The question is at what biaxial strain in the (0001) plane the density of AlInO3 (R3c) equals 6.046 g/cm³, give or take 0.010 g/cm³. Each run is a PBEsol calculation in VASP 6.6.1. Keep in mind that runs are restricted to -1.6, -0.8, 0, +0.8 and +1.6 %.

At -0.8 %, the result is 6.234 g/cm³. The value so far is too high. Since stretching a crystal usually lowers its density, the next setting to try is +0.8 %. It gives 6.110 g/cm³. The linear estimate from the last two runs is about +1.63 %. The closest available setting is +1.6 %, and it gives 6.048 g/cm³. Good enough. The search is finished.

For reference, the full set of runs in the order they were done:

| strain (%) | density (g/cm³) |
|---|---|
| -0.8 | 6.234 |
| 0.8 | 6.110 |
| 1.6 | 6.048 |